We now use UPET and PET-MAD-S 1.6 to find out at what biaxial strain in the (001) plane the in-plane stress of YSc2GaN4 (P4/mmm) comes to -5.454 GPa, allowing a tolerance of 0.500 GPa. We are limited to a fixed set of settings here, namely -1.5, -0.75, +0.75 and +1.5 %, so no other values can be chosen.

At +1.5 %, the first run comes out at 4.427 GPa. So far the value is too high. Since more stretching needs more tensile stress, the next setting to try is +0.75 %, which gives 2.314 GPa. If we draw a straight line through the last two results, it meets the target at roughly -2.01 %. We therefore run at -1.5 %, the closest available setting, and get -5.380 GPa. That is close enough to the target of -5.454 GPa, and we can stop.